The task is to find the strain along [010] under uniaxial stress at which the minimum direct gap of Mo4TeSe6S (Pm) reaches 1.49 eV, within 0.01 eV. HSE06@PBE calculations in GPAW 26.7.0 provide the answer. These calculations use structures previously relaxed with PBE+D3(BJ). The available runs cover 0, +1.5, +3 and +4.5 % and no settings in between.

We start at +1.5 % and obtain 1.46 eV.

That is too low, and one run does not show which way to go, so the second run uses 0 %. It gives 1.41 eV.

From the last two runs, a linear estimate gives about +2.4 %. The closest setting is +3 %, and it gives 1.49 eV.

That result meets the tolerance, and the search ends after three runs.

All runs described so far appear in the table below in the order they were made.

| strain (%) | minimum direct gap (eV) |
|---|---|
| 1.5 | 1.46 |
| 0 | 1.41 |
| 3 | 1.49 |